### Ga4Se3S (Cm): finding the share of Se replaced by Te that gives the wanted volume per atom

Question: at which share of Se replaced by Te does the volume per atom of Ga4Se3S (Cm) reach 28.50 Å³, within 0.20 Å³? Calculations with r2SCAN+D3(BJ)-ATM in the unnamed code are used to find out. Calculations are limited to 0, 33.3, 66.7 and 100 %.

First run at 33.3 %: 25.46 Å³. With the value below target, the next run goes to 100 % to see the trend. It gives 28.46 Å³. Close enough to 28.50 Å³. Stopped after two runs.